# Setting the lattice parameter a of Si (diamond) by share of Si replaced by C

Which share of Si replaced by C gives Si (diamond) a lattice parameter a of 5.4325 Å? A deviation of up to 0.0070 Å is accepted. The lattice parameter a is calculated with PBE in GPAW. The available settings are 0, 1.85, 3.12 and 6.25 %. No others can be computed.

We start at 0 % and get 5.4753 Å.

The result is too high, and the first run sat at the edge of the range. So only one direction is left. Running 1.85 % gives 5.4352 Å.

That is within the tolerance, so no further run is needed. Total: two runs.